We look for a crystal with a bulk modulus of 176.7 GPa, within 8.0 GPa, among 10 crystals of space group P3m1, calculating one candidate after another with PBEsol in the unnamed plane-wave code. Earlier calculations already give the volume per atom of each candidate, as the table below shows.

```
candidate  volume per atom (Å³)
Ge11Sn                     23.8
HfNbN                      14.2
ZrHfNb2N4                  11.0
ZnCuS2                     18.0
Ge7Sn                      24.2
Ta3VN2                     12.5
NbMoSi                     16.1
Ga3InN4                    12.4
Al3AsPN                    17.5
GaAlP2                     20.3
```

Earlier results for crystals of space group P3m1 show that those with a larger volume per atom mostly have a lower bulk modulus, which helps to guide the choice.

First up is GaAlP2: its bulk modulus comes out at 85.8 GPa. The last result is too low. Going to a smaller volume per atom means NbMoSi, with 16.1 Å³, and its result is 181.2 GPa. With that result, the search has found its crystal, after two runs.